# Elastic constant C11 as a selection criterion within crystals with the cubic perovskite structure

Among 12 crystals with the cubic perovskite structure, which has an elastic constant C11 of 236.99 GPa, within 10.00 GPa? To find out, we calculated the elastic constant C11 of one candidate at a time with PBEsol in GPAW. The table below gives the volume per atom for each candidate, as obtained in earlier calculations.

\begin{tabular}{lr}
\hline
candidate & volume per atom (Å³) \\
\hline
SrHfO3 & 13.93 \\
TiGeO3 & 11.34 \\
SrTiO3 & 11.86 \\
KPbCl3 & 34.80 \\
SrZrO3 & 14.03 \\
CsSbO3 & 14.07 \\
GeSnO3 & 12.79 \\
NaPbI3 & 47.66 \\
BaGeO3 & 12.05 \\
NaTaO3 & 12.34 \\
CsScBr3 & 30.65 \\
CsCdCl3 & 28.05 \\
\hline
\end{tabular}

In earlier results for crystals with the cubic perovskite structure, the volume per atom and the elastic constant C11 mostly move in opposite directions, so that a larger volume per atom goes with a lower elastic constant C11. We use this to pick candidates. The search begins with BaGeO3. Its elastic constant C11 is 281.02 GPa. This is too high, so the next candidate should have a larger volume per atom. We chose CsSbO3, with a volume per atom of 14.07 Å³, which gives 239.09 GPa. This crystal is the one we were looking for, and the search ends here.